**Which of the crystals of space group P1 comes closest to a target band gap**

Among 10 crystals of space group P1, which one reaches a band gap of 0.386 eV, within 0.040 eV? Candidates are calculated one by one with rev-vdW-DF2 in VASP 6.6.1. Earlier calculations give the mean nearest-neighbour distance of every candidate, listed below.

```
candidate      mean nearest-neighbour distance (Å)
Ge4Sn4Se7S                                  2.6158
BiSb5Te3Se4S2                               2.8223
Sn4SeS3                                     2.6526
Si2Te3S                                     2.3590
TeH2O3                                      1.2580
Sn8Se7S                                     2.7369
P8Se11O                                     2.2266
GeSnSe2S2                                   2.3373
Ge5Sn3Se8                                   2.6202
In4SeS3                                     2.5900
```

Earlier results for crystals of space group P1 show that those with a larger mean nearest-neighbour distance mostly have a smaller band gap, which helps guide the choice.

I began with Ge5Sn3Se8 and got a band gap of 0.603 eV. To bring the value down, Sn8Se7S is next, as its mean nearest-neighbour distance is larger (2.7369 Å). The result is 0.474 eV. Based on a straight line through the previous two results, a mean nearest-neighbour distance of about 2.8165 Å should do it. That makes BiSb5Te3Se4S2 (2.8223 Å) the best choice left, and it gives 0.405 eV. It falls within the tolerance, so the crystal has been found.